# Tuning Sr2TaBiO6 (Amm2) to a target band gap by way of the shear strain between [001] and [100]

Target: a band gap of 1.51 eV for Sr2TaBiO6 (Amm2), within 0.01 eV, to be reached by adjusting the shear strain between [001] and [100]. Runs use r2SCAN in VASP 6.6.1. Geometries come from an earlier relaxation with PBEsol. Runs are possible only at 0, +1.5, +3 and +4.5 %.

At 0 % the result is 1.47 eV.

Since the first run was at the end of the range and already came out too low, the search can move in one direction only. +3 % gives 1.51 eV.

The search ends with this run, as the result lies within the tolerance.